The question was at which biaxial strain in the (001) plane the in-plane stress of BN (zinc blende) reached 7.26 GPa, within 2.00 GPa. I answered it with calculations using PBE in Quantum ESPRESSO 7.5. Only the settings -2, -1, +1 and +2 % were available for runs, so I could not check anything in between.

Starting at -2 %, I got -18.84 GPa. Since more stretching needs more tensile stress and the current value was too low, the next run went to -1 %. That run gave -9.08 GPa. Drawing a straight line through the last two results put the target at roughly +0.7 %, so I ran the closest available setting, +1 %. It gave 8.44 GPa. That matched the target of 7.26 GPa within the tolerance, so I stopped.